Search over pressure for a target density in Os (hcp)

At which pressure does the density of Os (hcp) come to 22.546 g/cm³, within 0.020 g/cm³? We answer this with calculations using PBE in GPAW. We restrict the calculations to the settings 0, 2, 4 and 6 GPa, since the setup admits no others.

We begin with a run at 4 GPa. It gives 22.481 g/cm³.

So far the value is too low. We know that pressure raises the density. The next run therefore uses 6 GPa and returns 22.587 g/cm³. The target of 22.546 g/cm³ lies between the results for the neighbouring settings 4 GPa and 6 GPa, but neither result falls within the tolerance. The closest is 6 GPa with 22.587 g/cm³. A straight line between the two results reaches the target at about 5.2 GPa.